Out of 14 crystals of three elements, which has a mean nearest-neighbour distance of 2.46 Å, within 0.07 Å? I computed candidates one after another with rVV10 in VASP. Known mean atomic mass of each candidate:

| candidate | mean atomic mass (u) |
|---|---|
| ZrTeSe (P-3m1) | 99.3 |
| BeSnS2 (P-6m2) | 48.0 |
| Ta2Al3Cu (R-3m) | 84.4 |
| FeH2O2 (P-3m1) | 18.0 |
| B2PN (P3m1) | 16.7 |
| Ge3SnI8 (R-3m) | 112.6 |
| RuBN2 (P-6m2) | 35.0 |
| H5C9Cl (P-1) | 9.9 |
| Pb2SeS (P4/nmm) | 131.4 |
| B4SbN3 (Amm2) | 25.9 |
| Bi8TeSe3 (P3m1) | 169.7 |
| BSbN2 (C2/m) | 40.1 |
| GePb3Se4 (Pm) | 126.3 |
| ZnPbS2 (P3m1) | 84.2 |

Earlier results for crystals of three elements show that a higher mean atomic mass mostly goes with a larger mean nearest-neighbour distance, which guides the choice here.

Ge3SnI8 goes first and gives a mean nearest-neighbour distance of 3.09 Å. Above the target. A lower mean atomic mass is tried with ZnPbS2 (84.2 u), which gives 2.49 Å. This crystal fits, so the search stops.